This section describes a search among 14 crystals that contain germanium for a density of states near the Fermi level of 0.22 states/eV per atom, with a tolerance of 0.01 states/eV per atom. Calculations are performed with LDA in GPAW, one candidate at a time.

The volume per atom of each candidate, known from earlier calculations, is listed below.

```
candidate,volume per atom (Å³)
Cu2GeSnO6 (R3),10.16
WGe2 (P6_222),14.63
ZrHfGe2 (P4/mmm),19.07
SrPtGe3 (I4mm),19.73
Ga2GeTe (R3m),25.48
Mo6Si2Ge (P-62m),14.31
Ge5SnC2 (P3m1),19.14
ZrGe (rock salt),19.30
GeSe2 (CdI2 type),21.41
TaMnGe4 (C2/m),14.34
InGeSbSe4 (I-4m2),23.96
TaSi3Ge2C2 (P3m1),14.33
PtSiGe (half-Heusler),16.48
PdPt3Si2Ge2 (Pm),15.18
```

Candidates are selected using a trend found in earlier results for crystals that contain germanium: those with a larger volume per atom mostly have a lower density of states near the Fermi level.

For Ge5SnC2, the first candidate, the calculated density of states near the Fermi level is 0.36 states/eV per atom. This result is above the target, so a crystal with a larger volume per atom is taken next: GeSe2, whose volume per atom is 21.41 Å³. It gives 0.32 states/eV per atom. The last result exceeds the target. A candidate with a larger volume per atom is therefore calculated: InGeSbSe4 (23.96 Å³), which yields 0.21 states/eV per atom. The search ends here, since this crystal reaches the target of 0.22 states/eV per atom within the tolerance after three runs.